Biaxial strain in the (001) plane and the minimum direct gap of Ba2CaAs2 (Cmc2_1)

We look for the biaxial strain in the (001) plane that brings the minimum direct gap of Ba2CaAs2 (Cmc2_1) to 0.88 eV (tolerance 0.01 eV), calculating with PBEsol in VASP. The calculations can be run at 0, +1.2, +2.4 and +3.6 % and at no other settings.

The first run, at +1.2 %, gives 0.83 eV. The value is too low. With a single point the direction is unclear, so we try +2.4 %, which gives 0.87 eV. This meets the target of 0.88 eV within tolerance, and the search ends after two runs in total.